We want to find, among 12 crystals that contain ruthenium, one with an elastic constant C12 of 220 GPa, give or take 5 GPa. Candidates are calculated one after another with SevenNet-l3i5 in SevenNet.

The formation energy of each candidate is already known from earlier calculations and is listed below.

| candidate | structure | formation energy (eV/atom) |
|---|---|---|
| NiCuIrRu | P4mm | 0.0862 |
| Co3Ru4 | R-3m | 0.1080 |
| CoNiPtRu3 | P4mm | 0.1302 |
| ZnCoRuSi | F-43m | −0.3128 |
| Ti2MnRu | P4/mmm | −0.5625 |
| Co2Ni2RuSi10 | R3m | −0.4383 |
| CuRu3 | P4/mmm | 0.1706 |
| TiRuCN | P4/mmm | −0.1820 |
| NiIrRu2Si8 | R3m | −0.4201 |
| NiPtRu2Si8 | R3m | −0.4189 |
| BaCu3Ru4O12 | Im-3 | −1.0082 |
| IrRu5 | R32 | −0.0308 |

In earlier work on crystals that contain ruthenium, the elastic constant C12 has generally been higher where the formation energy is higher, so we pick candidates with that in mind.

The first candidate is NiCuIrRu, and its elastic constant C12 comes out as 182 GPa. Since the value is too low, a crystal with a higher formation energy comes next. That is CuRu3, at 0.1706 eV/atom, and it yields 217 GPa. The result meets the target of 220 GPa, so this is the crystal we wanted.